The task is to find the biaxial strain in the (100) plane that gives Ti3VO8 (Cmmm) a strain normal to the plane of −0.5 %, to within 0.1 %. The runs use PBEsol in VASP 6.6.1. Calculations are available only at the following settings: -2.4, -1.2, +1.2 and +2.4 %.

We start at −1.2 % and obtain 0.5 %.

So far the result is too high. It is known that a crystal that is stretched in a plane usually gets thinner across it. The search therefore continues with +1.2 % and obtains −0.4 %.

That falls within the tolerance, which ends the search. It took two runs in total.